**Finding the strain along [100] under uniaxial stress at which Mn2Ni5Pt (Pmmm) reaches a target volume per atom**

To find the strain along [100] under uniaxial stress at which the volume per atom of Mn2Ni5Pt (Pmmm) is 11.406 Å³, within 0.005 Å³, I ran a series of calculations with PBEsol in Quantum ESPRESSO 7.5. Bear in mind that the calculations can be set up at -1, 0, +1 and +2 % and at no other settings.

At 0 %, the first calculation came out at 11.436 Å³.

The value so far was too high, and since stretching a crystal usually gives it more volume, the next setting had to lie on the side that corrects this. I chose -1 %, which gave 11.408 Å³. Since this lies within the tolerance, the search was complete after two runs.